Finding the biaxial strain in the (10-10) plane that gives PtS2 (CdI2 type) a target volume per atom

Task: find the biaxial strain in the (10-10) plane at which the volume per atom of PtS2 (CdI2 type) reaches 19.404 Å³, within 0.080 Å³. Each run calculates the volume per atom with r2SCAN+D3(BJ) in the unnamed plane-wave code. Each run must use one of the following settings: -3, -1.5, 0, +1.5 and +3 %.

Run 1 at 0 %: 18.527 Å³. So far the value is too low. Given that stretching a crystal usually gives it more volume, +1.5 % is run next and produces 18.948 Å³.

Drawing a straight line through the last two runs puts the target at about +3.1 %. The run at +3 %, nearest to it, gives 19.375 Å³. The tolerance is met, which completes the search after three runs.